A worked example: pressure and the density of Ru2SiGe (P2_1)

Here we search for one setting. What pressure brings the density of Ru2SiGe (P2_1) to 9.56 g/cm³? We accept any result within 0.01 g/cm³. The runs use UPET 0.3.1 with PET-OMAD-S. The available settings are 0, 1.5, 3 and 4.5 GPa. No values in between can be computed here.

First try: 0 GPa. This gives 9.34 g/cm³. We are too low at the moment. Recall that pressure raises the density. This points us to 1.5 GPa, which gives 9.41 g/cm³.

From a straight line through the last two results, we expect the target near 4.7 GPa. The nearest setting on offer is 4.5 GPa. There we get 9.56 g/cm³. Target met. At 4.5 GPa the result is 9.56 g/cm³. The search took three runs in all.